For WS2 (R3m), we search for the strain along [1-100] under uniaxial stress that gives a minimum direct gap of 2.39 eV, with a tolerance of 0.01 eV. The calculations use HSE06+D3 in VASP 6.6.1. The settings we are able to run are 0, +0.5, +1 and +1.5 %, and no others.

Starting at 0 %, we obtain 2.42 eV. The first run, at the outermost setting, gave a value that is too high. With that, the search can only move in one direction. Next comes +1 %, with a result of 2.35 eV. From the last two runs, a linear estimate puts the target at roughly +0.43 %. We run at +0.5 %, as close as we can get, and obtain 2.39 eV. This value is close enough to the target, and we stop after three runs.